### Search among crystals of space group P3m1 that contain ruthenium for a given shear modulus

Which of 13 crystals of space group P3m1 that contain ruthenium has a shear modulus of 52.7 GPa, within 1.0 GPa? Candidates are calculated one after another with SevenNet-0, run in SevenNet.

Earlier calculations give the following values of volume per atom for the candidates.

```
candidate    volume per atom (Å³)
NiPtRu2                     13.48
PtRhRu2                     14.53
MnCo9PtRu                   11.40
Cu2AgRu                     14.04
NiCuRu                      12.31
Al6CoNiRu                   15.72
AgPt2Ru                     15.73
Co3Ru3WMo                   13.31
CoNiRuGe6                   16.15
AgRh2Ru                     15.07
Co6Ni5Ru3                   11.68
Co6Ag5Ru3                   14.16
Zr3Ni2RuSi3                 17.35
```

The choice was guided by earlier results for crystals of space group P3m1 that contain ruthenium: where the volume per atom is larger, the shear modulus is mostly lower.

The search starts with PtRhRu2, for which a shear modulus of 51.3 GPa is obtained. Too low. Next comes Co6Ag5Ru3, whose volume per atom is smaller (14.16 Å³). Result: 38.4 GPa. For Co6Ag5Ru3, the result went the wrong way, contrary to expectation from the volume per atom. Other factors evidently play a part. The search is continued. Since the last value falls short of the target, a candidate with a smaller volume per atom is chosen. NiCuRu (12.31 Å³) gives 48.0 GPa. A straight line through the last two points meets the target at a volume per atom of about 11.40 Å³. MnCo9PtRu is taken as nearest, at 11.40 Å³, and gives 53.3 GPa. This crystal is the one sought, and the search ends.